For ZrSe2 (CdI2 type) we ask which share of Se replaced by S gives a band gap of 0.26 eV within 0.02 eV. The answer comes from a series of LDA calculations carried out in Quantum ESPRESSO. Before these calculations, the structures had been relaxed with HSE06+D3, which is not the method used for the values here. We can only run the calculation at the following settings: 0, 25, 50, 75 and 100 %.

At 50 %, the starting point, the result is 0.33 eV. That is too high, and from a single run we cannot tell which way to go. A second run at 25 % gives 0.31 eV. The last step went the right way but not far enough, so we go further, to 0 %. This gives 0.25 eV. That is within the tolerance, and the search ends here.